To find which of 9 crystals that contain niobium reaches a density of states near the Fermi level of 1.58 states/eV per atom within 0.05 states/eV per atom, the candidates are calculated in turn with rVV10 in VASP. The calculations start from structures that were relaxed earlier with r2SCAN. For all candidates, the mean atomic mass is available before the search begins. The values are as follows.

```
candidate,structure,mean atomic mass (u)
NbWSi2Ge2,C2/m,80
HfTa2Nb2C5,R3m,79
ZrNbPb2O6,P4/mmm,69
Nb3W2,Fmmm,129
Li2NbBiO6,P4/m,41
Nb3Ga,Pm-3n,87
Nb3Sn,Pm-3n,99
HfTa2Nb2Si5,R3m,87
Nb3In,Pm-3n,98
```

For crystals that contain niobium, earlier results indicate that the density of states near the Fermi level is mostly higher where the mean atomic mass is higher. The search uses this to decide which candidate to try.

The first crystal to be calculated is Nb3Ga, and the result is 1.52 states/eV per atom. Since the value is too low, a candidate with a higher mean atomic mass is chosen next. This is Nb3In, whose mean atomic mass is 98 u, and its result is 1.59 states/eV per atom. This value matches 1.58 states/eV per atom within the tolerance, so this crystal is the one that was looked for.